The question here is simple: which share of Sn replaced by Si gives Sn (diamond) a density of 4.8 g/cm³, to within 0.2 g/cm³? We answer it step by step with PET-OMAD-S calculations in UPET. We are limited to a fixed set of settings here, namely 0, 37.5, 50, 87.5 and 100 %, so no other values can be chosen.

The first run, at 100 %, gives 2.3 g/cm³.

As the first run was made at an end of the range and fell short, there is just one direction left to explore. Trying 87.5 % gives 3.0 g/cm³.

The last two runs define a straight line, which crosses the target near 55 %. The closest setting on offer is 50 %. It gives 4.5 g/cm³.

A linear estimate from the last two runs points to about 43 %. The nearest setting we can use is 37.5 %, and it gives 4.9 g/cm³.

That is close enough to the target of 4.8 g/cm³, and we can stop.